The question was which of 11 chlorine-doped crystals had a change in volume per atom of 0.9 %, within 0.1 %. The change in volume per atom was calculated for one candidate at a time with PBEsol in the unnamed code.

The following table lists the distance to the site's neighbours of every candidate, as obtained in earlier calculations.

```
candidate   crystal structure                      defect  mean distance to neighbours (Å)
Cd5Te2SeS2                R3m  Cl-doped, cell of 30 atoms                           2.8236
Pb2TeSe                  R-3m  Cl-doped, cell of 28 atoms                           3.1904
Pd3Se4               I4_1/amd  Cl-doped, cell of 28 atoms                           2.5671
K3Ta2NbO9              P4/mmm  Cl-doped, cell of 60 atoms                           2.4033
CaCuO2                 P4/mmm  Cl-doped, cell of 32 atoms                           2.1055
CsOs2O6                 Fd-3m  Cl-doped, cell of 36 atoms                           2.4200
TiNbS4                   Cmmm  Cl-doped, cell of 24 atoms                           2.6869
ZnCu2GeS4              Pmn2_1  Cl-doped, cell of 32 atoms                           2.4918
Cu3AsSe4                I-42m  Cl-doped, cell of 32 atoms                           2.5100
GeNi2O4                spinel  Cl-doped, cell of 56 atoms                           2.2612
TiC                 rock salt  Cl-doped, cell of 54 atoms                           2.3347
```

The search was guided by a trend seen earlier for chlorine-doped crystals: where the distance to the site's neighbours was larger, the change in volume per atom was mostly smaller.

The search began with Cl-doped CaCuO2, which gave 4.2 %.

The value lay above the target, so Cl-doped TiNbS4, with a larger distance to the site's neighbours (2.6869 Å), followed. It gave 0.9 %.

With this result the crystal sought was found, and no further candidates were calculated.